Calculations with PET-OMAD-S, performed in UPET 0.3.1, are used to determine the biaxial strain in the (010) plane at which the volume per atom of AlInO3 (Cm) equals 10.997 Å³ to within 0.020 Å³. Calculations are available only at the following settings: -0.8, 0, +0.8 and +1.6 %.

The first run, at 0 %, gives 11.124 Å³.

The result up to this point is too high. Given that stretching a crystal usually gives it more volume, the setting -0.8 % is examined next. It gives 10.991 Å³. This is within the tolerance around the target, and no further runs are needed. The search required two runs in total.